**Finding the pressure that gives Rb2TaNbO6 (Pmm2) a target effective electron mass**

We want the effective electron mass of Rb2TaNbO6 (Pmm2) to come to 0.401 mₑ, give or take 0.008 mₑ, and we look for the pressure that does this. Each run is a PBE calculation in VASP. Before these calculations, the structures had been relaxed with r2SCAN, which is not the method used for the values here. The available settings are 0, 5, 10 and 20 GPa, and no others can be used for a run.

Our first calculation is at 0 GPa. It gives 0.551 mₑ.
With the first run at one end of the range giving too high a value, the search can only continue toward the other end. The next step is 5 GPa, which yields 0.468 mₑ.
Drawing a straight line through the last two points, we expect the target at about 9.0 GPa. At 10 GPa, the nearest setting we can use, the result is 0.418 mₑ.
We keep going the same way, to 20 GPa, and obtain 0.378 mₑ.
Between 10 GPa and 20 GPa there is no further setting to try, and neither of them comes within the tolerance of the target, even though 0.401 mₑ lies between their results. The closer one is 10 GPa, giving 0.418 mₑ. Drawing a straight line between the two results, the target is reached at about 14.2 GPa.